## The band gap of crystals that contain sulfur compared with a target value

Sought: a crystal among 10 crystals that contain sulfur whose band gap is 0.816 eV, within 0.040 eV. The band gap is obtained with G0W0@PBE in VASP, for one candidate at a time. The geometries were taken from an earlier relaxation with PBE+D3(BJ). Below, the mean atomic mass, already known for every candidate, is listed.

| candidate | structure | mean atomic mass (u) |
|---|---|---|
| PtSnSe2S2 | Pm | 89 |
| WMo3S8 | Pmm2 | 61 |
| W4Se5S3 | Pm | 102 |
| Ga2SeS | P2_1/m | 63 |
| Be3CS | P3m1 | 14 |
| WTeS | P6_3mc | 114 |
| ScBiTe2S | R3m | 108 |
| SnSeS | C2/m | 77 |
| W4TeS7 | Cm | 91 |
| W3MoSe6S2 | Pm | 99 |

A trend known from earlier results for crystals that contain sulfur was used: a higher mean atomic mass mostly goes with a smaller band gap.

First, Be3CS is calculated, giving a band gap of 2.128 eV.

With the result too high, ScBiTe2S is taken next, as its mean atomic mass of 108 u is higher. It gives 0.904 eV.

A crystal with a higher mean atomic mass is required, as the last value is too high. WTeS, whose mean atomic mass is 114 u, yields 0.798 eV.

The target of 0.816 eV is matched within the tolerance by this crystal, and the search was closed after three runs.